# A screen of films with (11-20) faces by ionisation energy

Which of 13 films with (11-20) faces has an ionisation energy of 4.761 eV, within 0.040 eV? This is answered by calculating the ionisation energy of one candidate at a time, with PBEsol in VASP 6.6.1.

The following table collects the band gap of the candidates, as found in earlier calculations.

| candidate | crystal structure | film | band gap (eV) |
|---|---|---|---|
| GaBP2(11-20) | R3m | 3.5 Å | 1.51 |
| Al3Ga2Sb4P(11-20) | R3m | 4.2 Å | 1.38 |
| Al3In2As2P3(11-20) | R3m | 6.1 Å | 0.49 |
| KMgNiIO6(11-20) | P312 | 10.4 Å | 0.45 |
| AlGaPN(11-20) | P3m1 | 5.3 Å | 1.01 |
| Zn2PI(11-20) | R3m | 6.0 Å | 2.00 |
| MgCd3Te2S2(11-20) | R3m | 4.3 Å | 2.24 |
| Y2ScAlN4(11-20) | – | 8 Å, Al at the surface | 1.50 |
| LaMg2TaO6(11-20) | R-3 | 5.6 Å | 3.45 |
| ZnCdHgSe3(11-20) | P3m1 | 10.5 Å | 0.96 |
| InBAsN(11-20) | R3m | 6.9 Å | 0.28 |
| Al2In3P5(11-20) | R3m | 8.1 Å | 1.30 |
| ScInO3(11-20) | P6_3/mmc | 5.1 Å | 1.96 |

The choice of candidates is guided by earlier results for films with (11-20) faces. In these, a larger band gap has mostly come with a higher ionisation energy.

First, Al3Ga2Sb4P(11-20) is calculated. Its ionisation energy is 5.144 eV. Too high, so the next choice is ZnCdHgSe3(11-20), whose band gap is smaller (0.96 eV). The result is 5.527 eV. ZnCdHgSe3(11-20) did not follow the rule of thumb: its result lies further from the target. The band gap is therefore not all that matters. The search goes on. To bring the result down, the search picks a crystal with a smaller band gap: InBAsN(11-20) (0.28 eV). It gives 4.750 eV. With this result the search is complete. It took three runs in total.